Calculations with PET-MAD-S 1.6 in UPET 0.3.1 were used to find the strain along [001] under uniaxial stress at which the transverse strain of TiTaNbN3 (Pmm2) came to -0.13 %, to within 0.03 %. Runs were available for -2, -1, +1 and +2 %, and only for these.

Starting at +2 %, the calculation returned -0.30 %.
The result up to this point was too low, and a crystal that is stretched in one direction usually shrinks across it. The search accordingly moved to -1 %, where the value was 0.16 %.
A straight line through the last two runs reached the target at about +0.9 %. The nearest available setting was +1 %, which gave -0.15 %.
This was within the tolerance, and the search ended after three runs.